Of 11 films with (001) faces, I want the one whose electron affinity is 0.83 eV, within 0.10 eV. Calculations with WC in SIESTA 5.4.2 are done for one candidate at a time. These calculations start from structures relaxed earlier with PBEsol.

Earlier calculations already give the band gap for every candidate. These values are collected in the following table.

```
candidate,crystal structure,film,band gap (eV)
Zr3Se2O4(001),–,"8 Å, Se at the surface",0.8
Al2Ga2GeO8(001),C2/m,7.6 Å,1.2
ZrTiO4(001),P2/c,5.1 Å,2.6
ZrHfO4(001),P2_1,15.6 Å,3.4
ZrO2(001),–,"8 Å, O at the surface",3.8
TiO2(001),I4_1/amd,4.8 Å,1.8
SiGe2H(001),–,"10 Å, H-capped, H at the surface",0.9
CaTe(001),rock salt,12.6 Å,1.8
SiGe2Cl(001),–,"10 Å, H-capped, Cl at the surface",0.7
LiNbO3(001),C2/c,19.6 Å,2.8
ZnSiO3(001),C2/m,11.0 Å,3.0
```

For films with (001) faces, those whose band gap is larger have mostly had an electron affinity that is smaller, according to earlier results. That guides which candidate comes next.

1. SiGe2Cl(001) is calculated first and gives 4.85 eV.
2. Since the value is too high, a larger band gap is needed. ZrHfO4(001) has 3.4 eV and gives 0.85 eV.

At 0.85 eV, ZrHfO4(001) satisfies the target of 0.83 eV. In total, two runs were made.